We want to find the strain along [001] under uniaxial stress at which Ba2TaBiO6 (C2/m) has a median optical transition energy of 8.537 eV, to within 0.005 eV. The calculations are done with HSE06 in VASP 6.6.1. For this question, only the settings -0.75, 0, +0.75 and +1.5 % are open to us in the runs.

Run 1 is made at 0 %. Result: 8.569 eV. That is too high. With one run we cannot tell which way to go, so a second run is made at -0.75 %. It gives 8.602 eV. From a linear estimate through the two most recent runs, the target should lie at about +0.73 %. The next run is at +0.75 %, the nearest available setting, and gives 8.536 eV. This lies within the tolerance around the target of 8.537 eV, so the search ends after three runs.